Search over strain along [11-20] under uniaxial stress for V2N (P-31m): the volume per atom should come to 10.172 Å³ within 0.004 Å³. Calculations: PET-OMAD-S, UPET 0.3.1. Runs are limited to -1, -0.5, 0, +0.5 and +1 %.

Initial setting -0.5 % gives 10.130 Å³. Current value: too low. It is known that stretching a crystal usually gives it more volume. This points to +0.5 % as the next setting, and it gives 10.170 Å³. This is within the tolerance, so the search ends.